The aim of this part of the work was to locate the biaxial strain in the (001) plane for which the maximum zone-centre phonon frequency without LO shift of SiGe5 (Imm2) equals 392 cm⁻¹ within a tolerance of 1 cm⁻¹. The calculations were carried out with LDA in CP2K. Since runs are possible only at -0.75, 0, +0.75 and +1.5 %, the answer is restricted to these values.

Starting at 0 %, we obtain 396 cm⁻¹. The value is above the target, but a single point cannot reveal which way to move, so a further calculation at +0.75 % was performed. It gives 391 cm⁻¹. The result is thus within the tolerance, and the search concluded after two runs in total.